# Adjusting the lattice parameter a of Ni3Pt (Cmmm) by share of Ni replaced by Cu

The question addressed here is which share of Ni replaced by Cu gives Ni3Pt (Cmmm) a lattice parameter a of 5.088 Å, with a tolerance of 0.001 Å. The answer is obtained from PBEsol calculations in the unnamed code. The set of admissible settings is restricted to 0, 4.17, 8.33 and 16.67 %.

At 16.67 %, the starting point, the calculation returns 5.108 Å. At the extreme setting used first, the computed value is too high. The remaining settings lie on a single side, and 8.33 % is taken next. It gives 5.101 Å. Moving in the same direction as before, the next run is made at 0 %. It gives 5.088 Å. The deviation from 5.088 Å is within the tolerance. The search is therefore complete after three runs.